**Selecting from crystals that contain zirconium by maximum zone-centre phonon frequency without LO shift**

This search asks which of 10 crystals that contain zirconium has a maximum zone-centre phonon frequency without LO shift of 755 cm⁻¹, within 6 cm⁻¹. We calculate the maximum zone-centre phonon frequency without LO shift with PBE+U in the unnamed code, one candidate at a time.

The following table lists the volume per atom for each candidate, taken from earlier calculations.

```
candidate   structure  volume per atom (Å³)
Zr2HfSiO8        Cmm2                 11.65
Zr2TiSiO8        Cmm2                 11.14
LiLaZrTiO6       P2/m                 12.71
Li2ZrWO6         P4/m                 11.91
KLaZrTiO6        P2/m                 13.31
La2ZrPbO6         R-3                 16.79
Sr2ZrNbO6      P4/mmm                 13.97
ZrTi2Pb3O9     P4/mmm                 13.32
ZrGeO4           Cmmm                 11.46
ZrHfO4          P-4m2                 11.47
```

Earlier results for crystals that contain zirconium show that those with a larger volume per atom mostly have a lower maximum zone-centre phonon frequency without LO shift. This guides the choice among the candidates.

La2ZrPbO6 comes first and gives a maximum zone-centre phonon frequency without LO shift of 618 cm⁻¹. To raise the value, the next candidate is ZrTi2Pb3O9, with a smaller volume per atom of 13.32 Å³. It gives 706 cm⁻¹. A linear estimate from the last two results places the target near a volume per atom of 11.39 Å³. The closest remaining candidate is ZrGeO4, at 11.46 Å³, which yields 757 cm⁻¹. The result falls within the tolerance of the target, so this crystal is the one sought, found after three runs.